Finding the biaxial strain in the (010) plane that gives TiTa2NbSi8 (C222) the density I want

The question is at which biaxial strain in the (010) plane the density of TiTa2NbSi8 (C222) reaches 7.241 g/cm³, within 0.020 g/cm³, and PBE calculations in the unnamed code are used to find it. The choice is restricted to -3.6, -2.4, -1.2 and 0 %, since those are the only settings at which runs can be made.

A first calculation at -1.2 % comes out at 7.018 g/cm³. The value so far is too low, and since stretching a crystal usually lowers its density, the next setting to try is -2.4 %, which gives 7.136 g/cm³. From a straight line through the last two runs, the target should be met at around -3.5 %. The closest setting is -3.6 %, and it gives 7.248 g/cm³. That is within the tolerance of the target, so the search stops here.